Among 13 crystals of three elements, we seek one with a density of states near the Fermi level of 0.63 states/eV per atom to within 0.03 states/eV per atom, calculating the density of states near the Fermi level with LDA in FLEUR for one candidate at a time. All structures had been optimised with rVV10 before the present calculations. For each candidate, the mean atomic mass is available in advance and is shown below.

```
candidate          mean atomic mass (u)
B2PN (P-3m1)                         17
TaSbS4 (P-6m2)                       72
HfVS4 (P-3m1)                        60
Ba2Bi2Te5 (P-3m1)                   148
NbSnS4 (P-6m2)                       57
ReTeSe (P-3m1)                      131
In3Co2Au3 (P3m1)                    132
ReSnS4 (P-6m2)                       72
CrGa2S4 (P-3m1)                      46
NbVS4 (P-6m2)                        45
ReSbBr (P-6m2)                      129
Ga2CuS4 (P-3m1)                      47
MnGa2S4 (P-3m1)                      46
```

In the case of crystals of three elements, earlier work shows that a higher mean atomic mass is largely associated with a higher density of states near the Fermi level, and the search is steered accordingly. For the first candidate, HfVS4, the calculated density of states near the Fermi level is 0.34 states/eV per atom. The result is below the target, so TaSbS4, with a higher mean atomic mass of 72 u, is calculated next and gives 0.63 states/eV per atom. The target is reproduced within the tolerance, and this crystal is accordingly selected.